Determination of the share of K replaced by Li at which K (bcc) attains a prescribed volume per atom

The aim is to find the share of K replaced by Li that brings the volume per atom of K (bcc) to 54.678 Å³, within 2.000 Å³. This is done by a sequence of calculations with PBEsol in VASP. The settings open to calculation are restricted to 25, 50, 75 and 100 %.

At 100 %, the first run yields 20.099 Å³. A value that is too low was obtained in the first run, which used the end point of the range of settings. The remaining settings all lie on one side of it, and 50 % is taken next. It gives 44.543 Å³. If the last two runs are joined by a straight line, the target is reached at about 29 %. The nearest setting that can be used is 25 %, where the value is 55.944 Å³. With this result the target of 54.678 Å³ is reached within the tolerance, and the search is ended.